This search addresses the strain along [010] under uniaxial stress at which TiTaSiGe (Pmm2) attains a mean nearest-neighbour distance of 2.5885 Å (tolerance 0.0010 Å), using VASP at the r2SCAN level. Runs could be performed at -2, -1, 0, +1 and +2 % only.

A value of 2.5807 Å results from the initial calculation at −2 %.

0 % was tried next, because the value so far was too low and stretching a crystal usually moves its atoms apart. It gave 2.5940 Å.

From a straight line through the two most recent results, the target is expected at about −0.8 %. At −1 %, the nearest available setting, 2.5882 Å is obtained.

This result is within the tolerance, so the search was concluded.